Uniaxial strain along z and the shortest interatomic distance of Pt (fcc)

At which uniaxial strain along z does the shortest interatomic distance of Pt (fcc) reach 2.765 Å, within 0.002 Å? r2SCAN calculations in the unnamed code are used to find out. Runs are available only at -3, -2.5, -2, -1.5, -1, -0.5 and 0 %.

The search starts at 0 %, where the value is 2.787 Å. The last result is too high. Given that stretching a crystal usually moves its atoms apart, the search continues with -0.5 %. The result there is 2.780 Å. A linear estimate from the last two runs puts the target near -1.57 %. The closest setting available is -1.5 %, and it yields 2.766 Å. The search is complete after three runs, since this value is within the tolerance.